## Finding the strain along [100] under uniaxial stress at which Ti3Co2NiSi3 (Amm2) reaches a target volume per atom

To answer at which strain along [100] under uniaxial stress the volume per atom of Ti3Co2NiSi3 (Amm2) reaches 12.705 Å³ within 0.010 Å³, runs with PBEsol in VASP are carried out. Only the settings -3, -1.5, 0, +1.5 and +3 % were available for the runs.

First, 0 % is tried, giving 12.639 Å³. It is known that stretching a crystal usually gives it more volume. With the present value too low, the next run therefore uses +3 %, which yields 12.781 Å³. A straight line through the last two runs reaches the target at about +1.4 %. The nearest available setting is +1.5 %, and it gives 12.707 Å³. This is within the tolerance, so the search ends here.